For 9 crystals that contain scandium I look for a band gap of 0.35 eV, allowing 0.07 eV. The band gap is calculated in Quantum ESPRESSO 7.5 with PBE, one candidate after another. For each candidate, the table gives its mean nearest-neighbour distance from earlier calculations.

```
candidate,mean nearest-neighbour distance (Å)
ScGaIn2N4 (Cmmm),2.231
ScTi2CuO6 (I-42m),2.017
YSc2AlN4 (I4/mmm),2.154
KScPBr (R3m),2.847
CuScO2 (R-3m),1.915
ScBN2 (Pna2_1),1.697
Sc3GaIn2N6 (C2/m),2.224
Sc4ZrTi2O12 (R-3),2.012
ScAlGa2N4 (P-4m2),1.974
```

Among crystals that contain scandium, a larger mean nearest-neighbour distance has mostly gone with a smaller band gap in earlier results. I let this guide which candidate to try.

1. Beginning with CuScO2, I get 2.22 eV.
2. That is too high, so I turn to a crystal with a larger mean nearest-neighbour distance: Sc3GaIn2N6, whose mean nearest-neighbour distance is 2.224 Å. It gives 0.36 eV.

So this is the crystal the search was meant to find.